Finding the wanted density of states near the Fermi level among crystals of space group P3m1

The question is which of 9 crystals of space group P3m1 has a density of states near the Fermi level of 0.48 states/eV per atom, within 0.01 states/eV per atom. I calculate the density of states near the Fermi level with LDA in GPAW, one candidate at a time. For the structures, I rely on relaxations done with rev-vdW-DF2 before the present calculations.

The mean atomic mass is known for all candidates, as listed below.

| candidate | mean atomic mass (u) |
|---|---|
| Lu2AlAuSe5 | 107.64 |
| WSnSeS3 | 79.62 |
| ZnSiGe2O5 | 35.41 |
| Re2Te2SeS | 123.11 |
| VPtSe3S | 85.83 |
| Si3SnPbC3 | 55.77 |
| Ga3InSbN3 | 60.97 |
| InBSbN | 65.35 |
| NbWSeS3 | 75.32 |

I let earlier results for crystals of space group P3m1 guide the choice. In those, the density of states near the Fermi level is mostly higher where the mean atomic mass is higher. I start with WSnSeS3, which gives 0.22 states/eV per atom. Too low, so I move to a higher mean atomic mass. Re2Te2SeS has 123.11 u and comes out at 0.93 states/eV per atom. From the last two results, a straight line gives about 95.55 u for the mean atomic mass. I take VPtSe3S (85.83 u), the nearest candidate left, and get 0.48 states/eV per atom. This meets the target 0.48 states/eV per atom within the tolerance, and the search ends with this crystal.